For SiO2 (P6_222), the biaxial strain in the (11-20) plane is varied until the density is within 0.005 g/cm³ of 2.471 g/cm³. The runs use PET-OMAD-S in UPET 0.3.1. No runs can be made at settings other than -3, -1.5, 0 and +1.5 %.

Starting at 0 %, the result is 2.400 g/cm³. The last result is too low. Given that stretching a crystal usually lowers its density, the search moves to -3 %. This setting yields 2.471 g/cm³. The value falls inside the tolerance, which ends the search.